## Locating a target value of band gap among crystals that contain fluorine

We sought, among 10 crystals that contain fluorine, a crystal with a band gap of 4.4 eV, within 0.2 eV. The band gap was calculated for one candidate at a time with revTPSS in VASP. All calculations used structures that had been relaxed beforehand with PBEsol. The table below lists the candidates together with their mean atomic mass, which is known in advance.

```
candidate         mean atomic mass (u)
HfTeF2 (P4/mmm)                   86.0
NbSe2F (Amm2)                     67.5
SrCdF4 (R-3m)                     46.0
CsRbRe2N4F4 (C2)                  60.2
MgCdF4 (Cmmm)                     35.5
KF (rock salt)                    29.0
LiNbF6 (R-3)                      26.7
YH2F (P4/mmm)                     27.5
SbSe2F (Amm2)                     74.7
InCuF4 (R-3m)                     42.4
```

The choice of the next candidate draws on earlier results for crystals that contain fluorine, in which a higher mean atomic mass was mostly accompanied by a smaller band gap.

1. The first calculation, for NbSe2F, yields a band gap of 0.0 eV.
2. This is too low, so a crystal with a lower mean atomic mass was chosen next: KF, with a mean atomic mass of 29.0 u. It gives 6.7 eV.
3. A linear estimate from the two most recent results places the target near a mean atomic mass of 42.2 u. The nearest remaining candidate is InCuF4, with 42.4 u, which yields 0.0 eV.
4. A straight line through the last two results puts the target at a mean atomic mass of about 33.6 u. Of the remaining candidates, MgCdF4 comes closest (35.5 u), and it gives 4.4 eV.

Its value matches the target of 4.4 eV within the tolerance, so this is the crystal being looked for.